# Screening crystals of space group P-6m2 for a given value of volume per atom

Which of 11 crystals of space group P-6m2 has a volume per atom of 11.7 Å³, within 0.4 Å³? The volume per atom is calculated with PBE in SIESTA, one candidate at a time. The candidates are listed below together with their known mean atomic masses.

| candidate | mean atomic mass (u) |
|---|---|
| BaPtPb | 180 |
| Cu2AgSn | 88 |
| GaIr2Sb | 144 |
| Ti4TeSe3 | 69 |
| VCr2N3 | 33 |
| VRuN2 | 45 |
| ZrTiN2 | 42 |
| HfWN2 | 98 |
| MgZn7 | 60 |
| LiIr6P4 | 117 |
| W2MoC3 | 83 |

The search is guided by earlier results for crystals of space group P-6m2, in which those with a higher mean atomic mass mostly also have a larger volume per atom.

The search starts with BaPtPb, which gives a volume per atom of 31.3 Å³. With the value too high, a candidate with a lower mean atomic mass follows. VRuN2, whose mean atomic mass is 45 u, gives 9.4 Å³. A straight line through the last two results puts the target at a mean atomic mass of about 59 u. Of the candidates left, MgZn7 comes nearest (60 u), and it gives 15.0 Å³. The search stops without a match. Based on the values obtained so far, a suitable crystal would need a mean atomic mass from 45 u to 60 u, and no remaining candidate has one in that range. Of the crystals computed, VRuN2 came nearest, with 9.4 Å³.